Search over the pressure for BaSrRu2O6 (Fm-3m), target density 6.82 g/cm³, tolerance 0.02 g/cm³. Method PBE, program VASP 6.6.1. Only the following settings are open for runs: 0, 2, 4 and 8 GPa.

Initial setting 0 GPa. Result: 6.77 g/cm³. Value too low at this point. Because pressure raises the density, the correction points toward 4 GPa. Run at 4 GPa: 6.93 g/cm³.

Straight-line estimate: 1.3 GPa. Next run at the nearest available setting, 2 GPa. Result 6.85 g/cm³. 0 GPa and 2 GPa are adjacent settings. The target 6.82 g/cm³ lies between their results, but neither is within tolerance. Closest: 2 GPa, with 6.85 g/cm³. Linear interpolation between the two reaches the target at about 1.3 GPa.